Search among 13 crystals that contain silicon for a minimum direct gap of 0.9 eV, tolerance 0.2 eV. Each candidate run separately with PBEsol in GPAW 26.7.0. Relaxation was done separately, with r2SCAN. Candidates and their mean atomic mass, known in advance:

```
candidate           mean atomic mass (u)
Si2GeN4 (P2_1/m)                      26
Hf5SiN8 (F-43m)                       74
Y2Si2O7 (C2/m)                        31
ZnAu2SiS4 (Pmn2_1)                    77
SiS2 (C222_1)                         31
Zn2SiO4 (I-42d)                       32
LaNbSi2O8 (I-4m2)                     35
ZrSiGe2O6 (Amm2)                      36
Si5Ge7 (R3)                           54
SiO2 (P4_12_12)                       20
Si3GeO8 (Pmmm)                        24
Al2SiO5 (Cmcm)                        20
SiGeSnO6 (P2)                         35
```

Earlier results on crystals that contain silicon: as the mean atomic mass rises, the minimum direct gap mostly falls. A higher mean atomic mass usually means a smaller minimum direct gap. This guides which candidate to try. Began with Al2SiO5, which gives 5.7 eV. Too high. Next comes Hf5SiN8, whose mean atomic mass is higher at 74 u. Its result is 1.0 eV. This crystal is the one we wanted. Search done after two runs.